We search 9 crystals that contain magnesium for one with a band gap of 2.83 eV (to within 0.10 eV), calculating candidates one by one with mBJ in VASP. We used structures previously relaxed at the r2SCAN level.

The candidates and their known mean atomic mass are as follows.

```
candidate    structure  mean atomic mass (u)
Mg2CdO3             R3                  34.8
MgSc4ZnSe8       F-43m                  64.4
MgSe               R3m                  51.6
MgSiAs2O8         Amm2                  27.5
MgZn3Cd2O6          Cm                  45.1
Mg2GeSnAs3P         P1                  62.0
MgZnSe2          P-4m2                  61.9
Mg2ZrHfO6       P4/mmm                  41.4
MgGeO3            R-3c                  29.0
```

Since earlier results for crystals that contain magnesium mostly pair a higher mean atomic mass with a smaller band gap, we choose candidates accordingly. Starting with Mg2GeSnAs3P, we obtain a band gap of 1.65 eV. The value is too low, and MgZn3Cd2O6, having a lower mean atomic mass of 45.1 u, is therefore examined. It gives 2.24 eV. The last two results point, on a straight line, to a mean atomic mass of about 28.2 u. The nearest remaining crystal is MgSiAs2O8, with 27.5 u, giving 3.95 eV. Fitting a straight line to the last two results gives a mean atomic mass near 39.0 u. Running Mg2ZrHfO6, at 41.4 u, yields 2.99 eV. The search ends without a hit. Going by the results so far and the rule we followed, the mean atomic mass of the wanted crystal should lie between 41.4 u and 45.1 u. None of the untried candidates meets this. For reference, the nearest result was 2.99 eV, for Mg2ZrHfO6.